At which share of Ga replaced by Al does the lattice parameter b of Ga2CO (R3m) reach 3.3168 Å, to within 0.0050 Å? Calculations with PBE+D3(BJ) in CP2K can answer that. Runs are possible at 0, 25, 50, 75 and 100 %, and at no other settings.

The search opens at 25 %, with a result of 3.2680 Å. This lies below the target. A second run at 0 % is needed to find the direction, and it gives 3.3179 Å.

That meets the target within the tolerance, so no further runs are needed. Strictly, interpolation between the runs suggests 3.3168 Å is hit at about 0.6 %.